This entry determines, by PBEsol calculations in VASP 6.6.1, the biaxial strain in the (001) plane at which Li3Ag (Fm-3m) attains a Fermi velocity of 7.710 ×10⁵ m/s within 0.010 ×10⁵ m/s. Only the settings 0, +0.8, +1.6 and +2.4 % are open to calculation.

At +0.8 % the result is 7.498 ×10⁵ m/s.

The value is below the target. A single run does not tell me the direction, so I try 0 % next and get 7.470 ×10⁵ m/s.

I reverse direction and try +1.6 %, as the last step went the wrong way. It yields 7.576 ×10⁵ m/s.

The last step went the right way but not far enough, so I go on to +2.4 %. It gives 7.716 ×10⁵ m/s.

That meets the target: at +2.4 % the value is 7.716 ×10⁵ m/s, after four runs in all.

Interpolation between the runs puts exactly 7.710 ×10⁵ m/s at about +2.366 %.

I list all runs described above in the order in which I made them.

```
strain (%),mean Fermi velocity (×10⁵ m/s)
0.8,7.498
0,7.470
1.6,7.576
2.4,7.716
```